Calculations with PBEsol in Elk are carried out on 9 crystals that contain lithium, one at a time, to find one with a band gap of 0.8 eV, within 0.1 eV. The atomic positions and cell parameters were fixed at the result of a preceding relaxation with LDA.

The following table lists the candidates and their known mean atomic mass.

```
candidate     structure  mean atomic mass (u)
KLi2BN2          I4/mmm                 15.30
LiZnAs     half-Heusler                 49.08
Li2Y        cubic Laves                 34.26
LiZnN             P-43m                 28.78
NaLiO          P6_3/mmc                 15.31
Li2AgBi         Heusler                 82.68
LiZnN      half-Heusler                 28.78
NaLi2Bi         Heusler                 61.46
LiZnP      half-Heusler                 34.43
```

The selection of candidates is guided by earlier results for crystals that contain lithium, in which a higher mean atomic mass mostly goes with a smaller band gap. The search begins with NaLiO. Its band gap is calculated to be 3.4 eV. Being above the target, this result points to a crystal with a higher mean atomic mass. NaLi2Bi, whose mean atomic mass is 61.46 u, gives 0.4 eV. From the last two results, a linear estimate indicates a mean atomic mass of approximately 55.31 u. The next candidate is therefore LiZnAs (49.08 u), with the result 0.8 eV. The value agrees with the target of 0.8 eV within the tolerance, so this crystal is the one being looked for.